Calculations with PBE in the unnamed code are used, one candidate at a time, to find which of 12 films with (0001) faces that contain cobalt has a net spin moment per atom of 2.40 μB to within 0.08 μB. The table below lists the mean nearest-neighbour distance of each candidate, taken from earlier calculations.

```
candidate	crystal structure	film	mean nearest-neighbour distance (Å)
Co3Mo(0001)	P6_3/mmc	6.1 Å	2.475
Co3W(0001)	P6_3/mmc	6.1 Å	2.481
MnFe3Co(0001)	–	8 Å, Mn at the surface	2.420
Fe3Co2(0001)	R-3m	4.1 Å	2.304
Co5Ag2(0001)	–	14 Å, Ag at the surface	2.455
Co5Ni2(0001)	–	14 Å, Ni at the surface	2.464
Al3Co2(0001)	–	12 Å, Co at the surface	2.491
Co(0001)	hcp	6.0 Å	2.449
TiCoO3(0001)	R-3	9.3 Å	1.899
Fe2Co5(0001)	–	14 Å, Fe at the surface	2.472
Fe3CoNi(0001)	–	8 Å, Ni at the surface	2.384
Fe3CoPd(0001)	–	8 Å, Pd at the surface	2.436
```

The choice of the next candidate draws on earlier results for films with (0001) faces that contain cobalt: there, a larger mean nearest-neighbour distance mostly accompanies a smaller net spin moment per atom.

With Co(0001) as the first candidate, the result is 1.66 μB. To bring the value up, the next candidate is Fe3Co2(0001), whose mean nearest-neighbour distance is smaller at 2.304 Å. The result is 2.37 μB. This crystal is therefore the one that was sought.